# Screening crystals of space group Fm-3m for a target formation energy

The task here is to pick out, from 10 crystals of space group Fm-3m, one with a formation energy of -2.619 eV/atom to within 0.090 eV/atom. The formation energy is calculated one crystal after another, using PBEsol in Quantum ESPRESSO.

Here is the mean nearest-neighbour distance for each candidate, taken from earlier calculations.

```
candidate   mean nearest-neighbour distance (Å)
Ba2ZrHfO6                                2.2556
Na2NbVO6                                 2.0407
Cs2SeBrF6                                2.3085
BaGe2PbO6                                2.1012
AlPt7                                    2.7543
Ba2TiReO6                                2.1500
TaCo6W                                   2.5204
Mg2CuAuF6                                2.1106
Sr2NiMoSe6                               2.6003
Ba2TiRuO6                                2.1453
```

For crystals of space group Fm-3m, previous results show the formation energy is mostly higher where the mean nearest-neighbour distance is larger. We use this to pick the next candidate. I started with Sr2NiMoSe6, which gives a formation energy of -0.705 eV/atom. Too high. Going to a smaller mean nearest-neighbour distance, I picked Ba2TiReO6 (2.1500 Å), which gives -2.693 eV/atom. This result fits, so this crystal is the answer and the search ends.